## Which of the crystals of space group P-3m1 reaches the wanted maximum zone-centre phonon frequency without LO shift?

We calculate the maximum zone-centre phonon frequency without LO shift of 15 crystals of space group P-3m1 one by one with PBEsol in the unnamed code until one reaches 240.2 cm⁻¹ within 20.0 cm⁻¹. The candidates and their bulk moduli, known from earlier calculations, appear in the table.

```json
[
  {"candidate": "ZrSi2N3", "bulk modulus (GPa)": 249},
  {"candidate": "Y3Mg2Zn", "bulk modulus (GPa)": 49},
  {"candidate": "LaCe2O3", "bulk modulus (GPa)": 155},
  {"candidate": "YSc2N3", "bulk modulus (GPa)": 195},
  {"candidate": "Hf2TiC3", "bulk modulus (GPa)": 251},
  {"candidate": "ZrMoN2", "bulk modulus (GPa)": 304},
  {"candidate": "WMoN2", "bulk modulus (GPa)": 397},
  {"candidate": "Mg3P2", "bulk modulus (GPa)": 64},
  {"candidate": "Hf2TaC3", "bulk modulus (GPa)": 281},
  {"candidate": "Ce2GdO3", "bulk modulus (GPa)": 161},
  {"candidate": "Al2W4CN", "bulk modulus (GPa)": 259},
  {"candidate": "Ti4W5", "bulk modulus (GPa)": 205},
  {"candidate": "Ba3HfSn2O9", "bulk modulus (GPa)": 158},
  {"candidate": "AlWN2", "bulk modulus (GPa)": 328},
  {"candidate": "LaAl2As2", "bulk modulus (GPa)": 67}
]
```

The search relies on earlier results for crystals of space group P-3m1, in which a higher bulk modulus mostly comes with a higher maximum zone-centre phonon frequency without LO shift. For AlWN2, the first candidate, we get 720.2 cm⁻¹. To bring the value down, we take LaAl2As2, a crystal with a lower bulk modulus of 67 GPa. The result is 292.4 cm⁻¹. The last value lies above the target, so the next candidate needs a lower bulk modulus. We choose Y3Mg2Zn (49 GPa), which gives 240.7 cm⁻¹. The result identifies this crystal as the one sought, which completes the search.